# Searching crystals of space group Cm for a given shear modulus

Which of these 12 crystals of space group Cm reaches a shear modulus of 42.72 GPa, within 2.00 GPa? We find out by running PET-MAD-S 1.6 in UPET on one candidate after another. We start from known values. Earlier calculations give the following mean nearest-neighbour distances:

| candidate | mean nearest-neighbour distance (Å) |
|---|---|
| Si3Ge4Pb | 2.4433 |
| Hg4TeSe3 | 2.7008 |
| GaIn4BN6 | 1.8651 |
| Au4Pb2SbP3 | 2.4543 |
| Sr2Pb2Bi2AsCl3 | 2.9606 |
| TiCu4GeSe3S3 | 2.2920 |
| TiCu4GeS6 | 2.2580 |
| ZnCd5TeSe5 | 2.6054 |
| AlGa3Sb2N2 | 2.1235 |
| Ti2RuWO8 | 1.8780 |
| Mg6Te5Se | 2.7098 |
| MgZn3Hg2Se6 | 2.5044 |

Earlier results for crystals of space group Cm show that those with a larger mean nearest-neighbour distance mostly have a lower shear modulus. We use this to guide the choice.

First up is Hg4TeSe3, with a shear modulus of 10.00 GPa.

That is too low, so next we take a crystal with a smaller mean nearest-neighbour distance: TiCu4GeS6, whose mean nearest-neighbour distance is 2.2580 Å. It gives 24.15 GPa.

Since the result is below the target, we pick Ti2RuWO8, with a smaller mean nearest-neighbour distance of 1.8780 Å. Result: 64.45 GPa.

By a linear estimate, the target should sit at a mean nearest-neighbour distance near 2.0829 Å. So we try AlGa3Sb2N2, whose mean nearest-neighbour distance of 2.1235 Å is closest, and obtain 39.12 GPa.

Let's close this search. Our rule and the runs so far tell us the right crystal should sit between 1.8780 Å and 2.1235 Å in mean nearest-neighbour distance. There is no remaining candidate in that interval. Of everything we computed, AlGa3Sb2N2 came closest, with 39.12 GPa.